## Ni3PtSi3Ge (Pm) with the biaxial strain in the (010) plane varied to match a required mean nearest-neighbour distance

We wanted to find the biaxial strain in the (010) plane at which the mean nearest-neighbour distance of Ni3PtSi3Ge (Pm) came to 2.3468 Å, within 0.0010 Å, and answered this with PET-MAD-S 1.6 calculations in UPET. Only 0, +1.5, +3 and +4.5 % were open to calculation, so the answer had to be chosen from among these values.

At 0 %, the first calculation gave 2.3179 Å. The result so far was too low. Since stretching a crystal usually moves its atoms apart, the next run used +1.5 %, which gave 2.3276 Å. According to a straight line through the two latest points, the target lay near +4.5 %. A run at +4.5 %, as close to this as possible, gave 2.3473 Å. The result was close enough to 2.3468 Å, within the tolerance, and the search stopped here.